The volume per atom of MgO (rock salt) as a function of share of O replaced by Se: search for the target value

Sought is the share of O replaced by Se at which MgO (rock salt) has a volume per atom of 17.774 Å³, within 0.500 Å³. Calculations with PBEsol+D3 in SIESTA 5.4.2 are used. Calculations can be carried out only at 0, 25, 75 and 100 %.

Starting at 0 %, the result is 9.338 Å³. With the end of the range already tried and found too low, the remaining settings all lay on one side. Of these, 25 % was chosen next. It gave 12.537 Å³. Linear estimation from the last two runs gives about 66 %. The run is made at 75 %, the closest available, with the result 18.003 Å³. The result at 75 %, 18.003 Å³, meets the target of 17.774 Å³. Three runs were needed in total.